This workflow searches for the pressure that brings the lattice parameter c of SiC (P6_3mc) to 10.0462 Å (tolerance 0.0050 Å). Each run is a PET-MAD-S 1.6 calculation in UPET. The permitted settings are fixed at 0, 2, 4 and 6 GPa, and no other values can be requested.

Starting at 0 GPa gives a value of 10.0792 Å. Because pressure usually shortens the lattice parameters and the current value is too high, the workflow selects 4 GPa as the next setting. It returns 10.0156 Å. The last two runs, joined by a straight line, point to about 2.1 GPa. Running at the nearest available setting, 2 GPa, gives 10.0468 Å. This lies within the tolerance, so the search ends.